# Identification of a crystal with the required effective electron mass among crystals that contain arsenic

From 12 crystals that contain arsenic, a crystal with an effective electron mass of 0.307 mₑ, within 0.020 mₑ, is to be found. Candidates are calculated singly with GLLB-SC in GPAW. Relaxation of the crystal structures had been carried out with PBEsol in advance. The minimum direct gap of each candidate is known from earlier calculations and is listed below.

| candidate | minimum direct gap (eV) |
|---|---|
| CdSiAs2 (I-42d) | 1.32 |
| B3AsP2 (Pmm2) | 1.76 |
| Ga8SbAs6P (Pmm2) | 0.85 |
| Ca3AsPO8 (R3m) | 7.48 |
| Ga3AlAs4 (P-43m) | 1.48 |
| Ga3InAs2P2 (Pmm2) | 1.30 |
| BaSrAsI (R3m) | 2.94 |
| Ca6AsPN2 (P4/mmm) | 2.33 |
| SrZnCdAs2 (P3m1) | 0.53 |
| Al3BAs4 (Amm2) | 0.83 |
| Mg4ZnCdAs4 (Pm) | 1.21 |
| K2AuAs (Cmcm) | 2.36 |

For crystals that contain arsenic, earlier calculations indicate that the effective electron mass is mostly larger where the minimum direct gap is larger. Candidates are selected with this in mind.

The search starts with Ca3AsPO8, for which 0.585 mₑ is obtained. Too high. A smaller minimum direct gap is chosen next, that of BaSrAsI (2.94 eV), which yields 0.461 mₑ. The result is too high. CdSiAs2, whose minimum direct gap is smaller at 1.32 eV, follows and gives 0.073 mₑ. The linear estimate based on the last two results is a minimum direct gap of 2.30 eV. Ca6AsPN2, with 2.33 eV, is the closest candidate left, and 0.351 mₑ is obtained. Since the value is too high, B3AsP2 is calculated next for its smaller minimum direct gap of 1.76 eV. The result is 0.306 mₑ. A value of 0.306 mₑ is obtained for B3AsP2, meeting the target of 0.307 mₑ. Five runs were needed in total.